**Searching crystals that contain iodine for a given density**

This search goes through 12 crystals that contain iodine for a density of 4.1 g/cm³, within 0.1 g/cm³. PET-OMat-S+D3(BJ) calculations in UPET treat one candidate at a time. Each candidate's mean atomic mass, known beforehand, is given below.

```
candidate,structure,mean atomic mass (u)
K4PbI6,Pbam,102
Be4IBr6Cl,Pm,56
MgSn2I6,P-31m,114
InTeI,P2_1/c,123
MgSn2I3Br3,P31m,98
BiSbI6,R-3,137
PbI2,P3m1,154
CsSrICl2,P4mm,84
BiI3,C2/m,147
LiAlI4,P2_1/m,90
CuAuI2,P3m1,129
Ca2AsI,P3m1,70
```

In earlier results for crystals that contain iodine, mean atomic mass and density mostly rise together. A candidate with a higher mean atomic mass is therefore expected to have a higher density.

The search starts with MgSn2I3Br3, which gives 4.7 g/cm³. Above the target. CsSrICl2 has a lower mean atomic mass, 84 u, and gives 3.3 g/cm³. The last two results, joined by a straight line, reach the target at a mean atomic mass of about 92 u. Of those left, LiAlI4 (90 u) is closest. It gives 4.1 g/cm³. That matches 4.1 g/cm³ within the tolerance. The search stops after three runs.